The task is to find which of 11 crystals that contain gallium has a bulk modulus of 136.76 GPa, within 5.00 GPa. The bulk modulus is calculated for one candidate at a time with MACE-MPA-0 in MACE 0.3.16. The table below lists the formation energy of the candidates, taken from previous calculations.

```
candidate          formation energy (eV/atom)
AlGaHg2O4 (P-3m1)                     −1.6030
AlGa3In4N8 (P-4)                      −0.3241
MgGa2O4 (R3m)                         −2.2724
GaIn2P3 (P3m1)                        −0.2670
GaFe2Pt (F-43m)                       −0.2619
AlGa2InSb3P (Pm)                      −0.1683
AlGa3InAs4N (Cm)                      −0.2805
LaGa2BiO6 (P-3m1)                     −2.1913
Al2Ga2AsP3 (R3m)                      −0.5025
Al2GaB3Sb6 (P3m1)                      0.2523
Al2GaInO6 (R3)                        −2.4758
```

For crystals that contain gallium, previous results indicate that the bulk modulus is mostly lower when the formation energy is higher. This is used to order the candidates.

The search began with MgGa2O4. Its bulk modulus came out as 159.18 GPa.

As the value is too high, the search moved to a higher formation energy, choosing AlGaHg2O4 (−1.6030 eV/atom). The calculation gave 124.02 GPa.

Too low. Following the rule of thumb, LaGa2BiO6 was chosen next for its lower formation energy of −2.1913 eV/atom, and it gave 136.68 GPa.

LaGa2BiO6 meets the target of 136.76 GPa, with 136.68 GPa. The search took three runs.